The aim is to find the strain along [1-100] under uniaxial stress that brings the minimum optical phonon frequency of WN2 (P-6m2) to 558.89 cm⁻¹ with a tolerance of 0.60 cm⁻¹. Calculations are carried out at the PBEsol level in Quantum ESPRESSO. No settings other than -1, 0, +1 and +2 % were included in the calculations.

An initial run at 0 % yields 565.19 cm⁻¹. With the result too high and only one point available, the trend cannot be inferred, so we also calculate at +1 %, obtaining 559.16 cm⁻¹. This value meets the target within the tolerance, and no further calculations are required.